Calculations at the SevenNet-l3i5 level in SevenNet 0.13.0 are used here to find, one by one, which of 11 crystals that contain magnesium has a maximum zone-centre phonon frequency without LO shift of 184 cm⁻¹, within 20 cm⁻¹.

Known values of mean atomic mass for the candidates are collected below.

```
candidate,mean atomic mass (u)
Mg4TeSeS2 (P3m1),46
CaMg2Bi2 (P-3m1),101
Mg3Si2GeP6 (C2),32
Mg4Hf2SiGeN8 (P1),42
MgGaN (P4/nmm),36
YbMg2BiSb (P3m1),110
Mg4Ta2O9 (P321),40
MgZn7Te8 (Pm),94
YMg (CsCl type),57
Mg3Cd3Cu2O8 (Pmm2),42
MgZn2SeS2 (P3m1),50
```

For crystals that contain magnesium, earlier results indicate that maximum zone-centre phonon frequency without LO shift mostly falls where mean atomic mass is higher. The search uses this to pick candidates. For the first candidate, MgZn2SeS2, the maximum zone-centre phonon frequency without LO shift comes out at 344 cm⁻¹. Too high. Next is MgZn7Te8, whose mean atomic mass of 94 u is higher, with a result of 254 cm⁻¹. Since the result is too high, CaMg2Bi2 is chosen next for its higher mean atomic mass of 101 u, and it gives 191 cm⁻¹. With this result the crystal that was looked for has been found.